The question is at which biaxial strain in the (110) plane the strain normal to the plane of SiC (zinc blende) reaches −0.84 %, within 0.20 %. I answered it with Vashishta calculations in LAMMPS. The settings available to me are -3, -1.5, +1.5 and +3 %, and nothing in between.

The first run, at +3 %, gives −1.75 %. Right now the value is too low. Since a crystal that is stretched in a plane usually gets thinner across it, I moved to −1.5 %. The value there is 1.10 %. A straight line through the last two runs reaches the target at about +1.6 %. The nearest available setting is +1.5 %, which gives −0.94 %. That is within the tolerance, so the search stops here.